We look among 9 sheets that contain bismuth for an ionisation energy of 5.771 eV, within 0.020 eV. The ionisation energy is computed for a single candidate at a time, using PBE+D3(BJ) in GPAW. Earlier calculations give the mean nearest-neighbour distance of each candidate. The table lists them.

```
candidate                    form  mean nearest-neighbour distance (Å)
Bi2Se2S      parallel, Se over Bi                                 2.87
Bi2Te3       parallel, Te over Te                                 3.09
SnBiSbTe4            single layer                                 3.06
Bi2Te2Se             single layer                                 3.01
BiSbTeSe2    parallel, Se over Sb                                 2.90
Bi2TeSe2     parallel, Se over Se                                 2.94
Bi2Te2S      parallel, Te over Te                                 3.00
Bi4Se3S3                 2 layers                                 2.81
Bi3SbTe3Se3          single layer                                 2.91
```

A rule of thumb guides the next pick. In earlier results for sheets that contain bismuth, those with a larger mean nearest-neighbour distance mostly have a lower ionisation energy.

First up is Bi2TeSe2, with an ionisation energy of 5.620 eV. That is too low. So the next crystal should have a smaller mean nearest-neighbour distance. We pick BiSbTeSe2, with 2.90 Å. It gives 5.325 eV. Against expectation, BiSbTeSe2 moved the value away from the target. The mean nearest-neighbour distance is only part of the story. We keep looking. To bring the value up, we need a smaller mean nearest-neighbour distance. Bi4Se3S3 has 2.81 Å and gives 5.764 eV. That is close enough to 5.771 eV. The search among the crystals ends here.